This search fixes the biaxial strain in the (0001) plane for which MoTeS (R3m) reaches a band gap of 0.284 eV, give or take 0.010 eV. Calculations: LDA, FLEUR. We take structures that were relaxed beforehand with PBE+D3(BJ), not with the method of these calculations. We can run the calculations only at -3, -1.5, 0, +1.5 and +3 %.

We start at 0 % and get 0.318 eV. Too high so far, and the direction is unclear from a single run. We add a run at −1.5 %: 0.369 eV. The linear estimate from the last two runs points to +1.0 %. We run at +1.5 %, the closest setting we have, and get 0.288 eV. The result falls within the tolerance, and the search ends.